Our target is a density of 6.091 g/cm³ for Sr2CrMoO6 (P4/mmm), within 0.010 g/cm³. We vary the biaxial strain in the (001) plane and calculate each setting with LDA in VASP. We restrict the search to -1, 0, +1 and +2 %, since the setup allows runs at these settings only.

We begin with a run at −1 %, which gives 6.170 g/cm³.

The current value is too high, and stretching a crystal usually lowers its density. The next run therefore uses 0 % and returns 6.090 g/cm³.

That meets the tolerance, and the search for 6.091 g/cm³ ends here.